At which strain along [001] under uniaxial stress does the volume per atom of W7Mo (P-4m2) reach 15.84 Å³, within 0.01 Å³? Calculations with PET-OMAD-S in UPET are used to find out. For this, the options are -1.6, -0.8, 0, +0.8 and +1.6 %, with nothing outside that list.

We start at −1.6 %, which gives 15.78 Å³.

So far the result is too low, and stretching a crystal usually gives it more volume. That points to 0 %, and the run there gives 15.90 Å³.

By a linear estimate from the last two points, the target sits at about −0.80 %. The run at −0.8 %, the closest available, gives 15.84 Å³.

This is close enough to 15.84 Å³, and the search ends.